## Looking through crystals of two elements for a suitable effective hole mass

There are 10 crystals of two elements to choose from, and the one wanted has an effective hole mass of 0.36 mₑ, to within 0.02 mₑ. Its effective hole mass is found by calculations with PW91 in PySCF, done for one candidate after another. Before these calculations, the crystal structures were relaxed with PBEsol, which is another method.

The table below lists the minimum direct gap of each candidate, taken from earlier calculations.

| candidate | structure | minimum direct gap (eV) |
|---|---|---|
| SiC | zinc blende | 4.76 |
| Na2Te | antifluorite | 1.99 |
| TlCl | CsCl type | 1.86 |
| Na2Se | antifluorite | 2.06 |
| GaP | zinc blende | 1.80 |
| AlP | zinc blende | 3.26 |
| Ge3C5 | P-43m | 1.80 |
| TlBr | CsCl type | 1.64 |
| InP | zinc blende | 0.60 |
| AlAs | wurtzite | 1.83 |

For crystals of two elements, previous calculations suggest that a larger minimum direct gap usually goes together with a larger effective hole mass. The search made use of this trend.

The search starts with GaP, which gives 0.20 mₑ. The result lies below the target, so AlP is tried next, as its minimum direct gap is larger (3.26 eV). It gives 0.35 mₑ. This matches the target of 0.36 mₑ within the tolerance, so the search among the crystals ends here.